The aim here is to find the biaxial strain in the (10-10) plane at which the density of W2C (P-31m) reaches 16.562 g/cm³, within 0.030 g/cm³. This is done with calculations using r2SCAN in VASP. It should be kept in mind that runs are possible only at -1.2, 0, +1.2 and +2.4 %.

At 0 %, the first calculation gives 16.784 g/cm³.

The current result is too high. From physics it is known that stretching a crystal usually lowers its density. Following this, the next run used +1.2 % and gave 16.550 g/cm³.

This is within the tolerance of the target, so the search ends here.

Interpolation between the runs gives about +1.14 % as the setting for exactly 16.562 g/cm³.